The task is to find the pressure giving TaP (I4_1md) a volume per atom of 15.46 Å³, to within 0.03 Å³. Runs are done with PET-OMAD-S in UPET. Calculations can be run at 0, 2, 4 and 8 GPa and at no other settings.

Starting at 2 GPa gives 15.30 Å³. So far the result is too low, and pressure lowers the volume per atom. The search therefore moves to 0 GPa, giving 15.45 Å³. The target, 15.46 Å³, is met within tolerance. Search complete.